In search of the right pressure: the mean nearest-neighbour distance of ZnSiN2 (P3m1)

At which pressure does the mean nearest-neighbour distance of ZnSiN2 (P3m1) reach 1.7757 Å, within 0.0010 Å? Calculations with MACE-MPA-0 in MACE are used to answer this question. Within this study, a crystal can be computed at 0, 3, 6 and 9 GPa only.

At 0 GPa, the starting point, the calculation returns 1.7951 Å. It is well established that pressure usually brings the atoms closer together. As the current result was too high, the setting 6 GPa was the sensible next choice, and it returned 1.7798 Å. On a linear estimate from the last two runs, the target lies near 7.6 GPa. The nearest setting on offer is 9 GPa, with a result of 1.7730 Å. The search ended without a match. The target of 1.7757 Å falls between the results for the adjacent settings 6 GPa and 9 GPa, but both miss it by more than the tolerance allows. The nearest result came from 9 GPa, with 1.7730 Å. Interpolating linearly between the two suggests the target would be reached at about 7.8 GPa.